Which of 10 films with (100) faces has a surface energy of 1.421 J/m² within 0.050 J/m² is determined by PBEsol calculations in CP2K 2026.2, one candidate at a time. The mean nearest-neighbour distance of each candidate is known from earlier calculations:

```
candidate	crystal structure	film	mean nearest-neighbour distance (Å)
Y2Pd2Pb(100)	P4/mbm	7.7 Å	2.842
Sr2TiO4(100)	I4/mmm	9.7 Å	2.090
CoPdO2(100)	R-3m	7.2 Å	1.892
HfSnO4(100)	Cmmm	13.5 Å	2.028
LaNi2Ge2(100)	I4/mmm	4.2 Å	2.440
HfGeO4(100)	Cmmm	6.5 Å	1.891
CuPd3(100)	I4/mmm	5.7 Å	2.657
TiAl3(100)	I4/mmm	7.6 Å	2.710
LiAlBr4(100)	Cmmm	12.6 Å	2.471
LaTiSi2(100)	Pmn2_1	7.5 Å	2.594
```

For films with (100) faces, earlier results show mean nearest-neighbour distances and surface energies rising together in most cases, and the choice of candidates follows this.

The surface energy of HfSnO4(100), the first candidate, comes out as 1.043 J/m². This is too low, so a crystal with a larger mean nearest-neighbour distance is next: LaNi2Ge2(100), at 2.440 Å. It gives 1.397 J/m². This lies within tolerance, so this crystal is the one sought.